Calculations with PBEsol in VASP were run one candidate at a time to find which of 13 crystals of space group P4/nmm that contain bismuth gives a bulk modulus of 72.77 GPa within 4.00 GPa. Values of mean nearest-neighbour distance for all candidates, taken from previous calculations, were as follows.

```
candidate  mean nearest-neighbour distance (Å)
RbZnBi                                   3.108
CsMgBi                                   3.278
KMnBi                                    3.034
KCdBi                                    3.213
TaSiBi                                   2.729
KMgBi                                    3.204
CsZnBi                                   3.151
LiMgBi                                   2.883
MgInBi                                   3.063
NbSiBi                                   2.725
NaMgBi                                   3.053
RbMgBi                                   3.240
MgTlBi                                   3.086
```

Earlier results for crystals of space group P4/nmm that contain bismuth showed that those with a larger mean nearest-neighbour distance mostly had a lower bulk modulus. This trend was used to choose the next candidate. NaMgBi was calculated first. Its bulk modulus came out at 25.92 GPa. To bring the value up, a smaller mean nearest-neighbour distance was needed. TaSiBi, at 2.729 Å, was calculated and returned 128.23 GPa. A straight line through the last two results put the target at a mean nearest-neighbour distance of about 2.905 Å. Of the remaining candidates, LiMgBi came nearest (2.883 Å) and gave 37.06 GPa. The search ended without a match. Based on the results so far and the rule that guided the search, the wanted crystal was expected to have a mean nearest-neighbour distance between 2.729 Å and 2.883 Å, but none of the untried candidates fell in that range. The closest result was that of LiMgBi, at 37.06 GPa.